This search looks among 10 crystals of space group Pc for one whose band gap equals 0.51 eV, within 0.10 eV. Candidates are calculated one after the other with PBEsol in VASP. Earlier calculations provide the mean nearest-neighbour distance for every candidate, as shown in the following table.

```
candidate,mean nearest-neighbour distance (Å)
Nb4SbAsP2,2.53
BeAg2SiO4,1.81
TaNbAsP,2.54
ZrGeO4,1.87
Si6GeSn4C,2.26
Sc3InO6,2.08
Al4As3P,2.41
AlGaCu2Te4,2.57
Nb4SbAsN2,2.24
ScGaInN3,2.01
```

In earlier results for crystals of space group Pc, the band gap mostly falls as the mean nearest-neighbour distance rises, so that a larger mean nearest-neighbour distance goes with a smaller band gap. The candidates are chosen accordingly.

Starting with Al4As3P, the calculated band gap is 1.30 eV. Because the value is too high, the search turns to AlGaCu2Te4, which has a larger mean nearest-neighbour distance (2.57 Å). The calculation gives 0.52 eV. This value matches 0.51 eV within the tolerance, so this crystal is the one that was looked for.